Search for a target minimum direct gap among crystals that contain tin

Calculations with optB88-vdW in VASP 6.6.1 were used to find which of 12 crystals that contain tin has a minimum direct gap of 2.305 eV, within 0.100 eV. We calculated one candidate at a time. The geometries come from an earlier relaxation with rev-vdW-DF2.

The candidates and their known mean atomic mass are listed below.

```
candidate    structure  mean atomic mass (u)
GeSnSe2         Pmc2_1                 87.32
CdSnCl4           C2/m                 62.15
GeSnPb2S4           Pm                 91.75
Ge3SnBr8         P-6m2                 81.32
SnSe              Pnma                 98.84
Ge3SnTe2Se2         Pm                 93.72
CdSnBr4           C2/m                 91.79
CdSnF4            R-3m                 51.19
Sn2SeS          Pmn2_1                 87.11
CdSnI4            C2/m                123.12
HfSnSeS3          P3m1                 78.73
SnBiSbTe4          R3m                137.12
```

The search is guided by a trend seen in earlier results for crystals that contain tin. In these, a higher mean atomic mass is mostly accompanied by a smaller minimum direct gap. The first calculation, for GeSnSe2, gave 0.943 eV. The value was too low. The next candidate, CdSnF4, has a lower mean atomic mass of 51.19 u, and it gave 3.276 eV. From the last two results, a linear estimate puts the target at a mean atomic mass of roughly 66.23 u. Among those left, CdSnCl4 is nearest with 62.15 u. It yielded 3.210 eV. With the result above the target, we turned to Ge3SnBr8, whose mean atomic mass of 81.32 u is higher. It yielded 2.245 eV. It is therefore the crystal that was looked for. The search required four runs.